## Matching a mean nearest-neighbour distance specification within crystals of four elements

To find which of 12 crystals of four elements reaches a mean nearest-neighbour distance of 2.17 Å (within 0.03 Å), candidates were run one by one with MACE-MPA-0 in MACE.

Listed below is the mean atomic mass of each candidate, known in advance.

\begin{tabular}{lr}
\hline
candidate & mean atomic mass (u) \\
\hline
Mg2CdHg3O6 (R3) & 71.57 \\
BaZr2SnO6 (I-42m) & 53.45 \\
MgZn2CuO4 (Cm) & 35.33 \\
Ti2Cr2AlN3 (P6\_3mc) & 33.59 \\
Li2Mn3CoO8 (R-3m) & 26.12 \\
ScGaIn2N4 (I-4m2) & 50.04 \\
Lu2Si3N4O3 (P-42\_1m) & 44.85 \\
Al3In2SbAs4 (Cm) & 73.20 \\
GaIn3BiAs3 (Amm2) & 105.99 \\
Al3NiCuRu (P3m1) & 50.71 \\
LuYSe2F2 (R-3m) & 76.64 \\
AlNi2AgTe4 (I-42m) & 95.33 \\
\hline
\end{tabular}

Within crystals of four elements, the mean atomic mass and the mean nearest-neighbour distance have tended to rise together: those with a higher mean atomic mass mostly have a larger mean nearest-neighbour distance. This informs the choice.

Run 1: Al3In2SbAs4, with 2.53 Å. The value is above target. A lower mean atomic mass should help, so ScGaIn2N4 (mean atomic mass 50.04 u) was run next and gives 2.19 Å. Target of 2.17 Å met. This crystal is the one the search was after.